This search covers 11 crystals of three elements. The goal is a band gap of 2.896 eV, within 0.200 eV. Each candidate is calculated in turn with HSE06@PBE in GPAW. The input structures had been relaxed with PBEsol. For every candidate, the mean atomic mass is already available. The list follows.

<table>
<tr><th>candidate</th><th>mean atomic mass (u)</th></tr>
<tr><td>Ga3AlN4 (Amm2)</td><td>36.52</td></tr>
<tr><td>NbSbO5 (Cmc2_1)</td><td>42.09</td></tr>
<tr><td>Ga3InO6 (R3)</td><td>42.00</td></tr>
<tr><td>InAlSb2 (P-4m2)</td><td>96.33</td></tr>
<tr><td>SrClF (half-Heusler)</td><td>47.36</td></tr>
<tr><td>Cs3TaO8 (I-42m)</td><td>58.97</td></tr>
<tr><td>LuPO4 (I4_1/amd)</td><td>44.99</td></tr>
<tr><td>TaAlO4 (Pnc2)</td><td>45.32</td></tr>
<tr><td>Ba4SeO3 (Pm-3m)</td><td>84.54</td></tr>
<tr><td>Ba4S3O (Pm-3m)</td><td>82.69</td></tr>
<tr><td>CaMgF4 (P4/mmm)</td><td>23.40</td></tr>
</table>

For crystals of three elements, earlier data link mean atomic mass and band gap in opposite directions. A higher mean atomic mass mostly comes with a smaller band gap. The search follows this link.

The first crystal tried is InAlSb2, with a band gap of 1.210 eV. The value is too low. The next crystal, Ba4S3O, has a lower mean atomic mass of 82.69 u. The result is 2.852 eV. This crystal is the one that was searched for.